Our goal is a crystal with a Young's modulus of 509 GPa, allowing 10 GPa either way. There are 9 crystals that contain nitrogen to choose from, and each calculation, done with PBE in the unnamed plane-wave code, covers one of them. From earlier calculations we already know the volume per atom of every candidate:

\begin{tabular}{lr}
\hline
candidate & volume per atom (Å³) \\
\hline
Sc4AlInN6 (C2/m) & 11.263 \\
YSc2N3 (C2/m) & 12.587 \\
YAlGa4N6 (Cm) & 12.498 \\
VW2N3 (Amm2) & 9.806 \\
Sn3N4 (P31c) & 17.412 \\
ZrTaN2 (P-6m2) & 11.346 \\
InN (zinc blende) & 16.089 \\
AlGaInN3 (Cm) & 12.731 \\
Ti4MoCN4 (Imm2) & 9.789 \\
\hline
\end{tabular}

This trend holds for crystals that contain nitrogen in earlier results: a larger volume per atom mostly comes with a lower Young's modulus. It helps us decide which candidate to try.

As a first try we take Sn3N4. The calculated Young's modulus is 117 GPa.

Being below the target, the result points to a smaller volume per atom. For VW2N3 (volume per atom 9.806 Å³), the calculation gave 512 GPa.

That matches the target of 509 GPa, so the search ends with this crystal.